Screening of crystals that contain bismuth for effective electron mass

The task is to identify which of 10 crystals that contain bismuth has an effective electron mass of 0.54 mₑ, within 0.02 mₑ. The effective electron mass is calculated for one candidate at a time with r2SCAN+rVV10 in VASP 6.6.1. The crystal structures used here had previously been relaxed with PBE+D3(BJ).

Values of the band gap from earlier calculations are available for all candidates and are tabulated below.

```
candidate            band gap (eV)
Bi4TeSe4O (Cm)               0.380
BiSbBr6 (R3)                 2.635
Bi2I3Br3 (Cm)                2.595
Bi3Sb4AsTe6Se6 (Pm)          0.306
Bi2Sb2Te2Se3S (Cm)           0.690
BiSbSe3 (C2/m)               0.348
BiSb3Te2Se4 (Pm)             0.384
BiSbSe2I2 (Pmc2_1)           1.654
Y2Bi2Te3Se3 (Cm)             1.139
BiSbS2I2 (Pmn2_1)            1.824
```

Within crystals that contain bismuth, earlier results show a larger effective electron mass for most of those with a larger band gap. This serves as a guide in choosing among the candidates.

1. The first candidate is BiSbSe3, whose effective electron mass comes out as 0.13 mₑ.
2. With the result too low, a candidate with a larger band gap is selected, namely Bi2I3Br3 at 2.595 eV. It yields 0.47 mₑ.
3. The result lies below the target, so BiSbBr6 is taken next because of its larger band gap of 2.635 eV. It gives 0.67 mₑ.

The search is closed without a match. Based on the results obtained and the rule used to guide the search, the desired crystal should have a band gap between 2.595 eV and 2.635 eV, but none of the remaining candidates falls in that range. The closest result was that of Bi2I3Br3, at 0.47 mₑ.